**Searching crystals that contain selenium for the desired longitudinal speed of sound**

This section follows a search through 11 crystals that contain selenium for a longitudinal speed of sound of 4.507 km/s, with a tolerance of 0.070 km/s, where each candidate was calculated in turn with PET-OMAD-S in UPET.

The table below lists the mean nearest-neighbour distance of each candidate, as known from earlier calculations.

```
candidate,mean nearest-neighbour distance (Å)
KInSe2 (I4/mcm),2.82
Ba4Se3S (Pm-3m),3.26
KNaSe (half-Heusler),3.14
GeSn4PbSe6 (C2/m),2.90
Zn4Se3S (P-43m),2.38
K2SeBr6 (Fm-3m),2.81
Zn4Te3Se (P3m1),2.56
Cd5TeSe2S2 (Imm2),2.58
K4Li4SeS3 (I4mm),2.74
Pd2TeSe (P-6m2),2.70
Zn4TeSe2S (Cm),2.40
```

Earlier results for crystals that contain selenium show that those with a larger mean nearest-neighbour distance mostly have a lower longitudinal speed of sound, and this guided the choice of candidates. The first candidate is Zn4Te3Se, whose longitudinal speed of sound comes out as 3.825 km/s. Since the result lies below the target, the next candidate has a smaller mean nearest-neighbour distance. It is Zn4Se3S, at 2.38 Å, and it gives 4.501 km/s. The value is close enough to 4.507 km/s to identify this crystal as the one sought, after two runs.